For RbCl (rock salt), we search for the pressure that brings the maximum zone-centre phonon frequency without LO shift to 110.8 cm⁻¹. A result within 1.0 cm⁻¹ counts as a match. The method is PET-OMat-S, and the program is UPET. The runs are limited to 0, 0.5, 1 and 1.5 GPa.

The first result, at 0 GPa, is 101.0 cm⁻¹. The search started at one end of the range, and the result was too low. That leaves only the settings on one side. I chose 1 GPa for the next run. The result was 118.1 cm⁻¹. A straight line through the last two runs reaches the target at about 0.57 GPa. The nearest setting we can use is 0.5 GPa. It gives 110.3 cm⁻¹. This is within the tolerance, and the search is finished.